## Search over strain along [001] under uniaxial stress for a target mean nearest-neighbour distance in KAuO2 (Cmcm)

Which strain along [001] under uniaxial stress gives KAuO2 (Cmcm) a mean nearest-neighbour distance of 2.217 Å, within 0.001 Å? Runs with MACE-MPA-0 in MACE are used to find it. Runs are available only at -2, -1, 0, +1 and +2 %.

The first run, at 0 %, gives 2.220 Å. So far the result is too high. Because stretching a crystal usually moves its atoms apart, the search moved to -2 %. That run gave 2.215 Å.

A straight line through the last two results meets the target near -1.2 %. The run at -1 % gives 2.217 Å. No further runs are needed. The tolerance is met.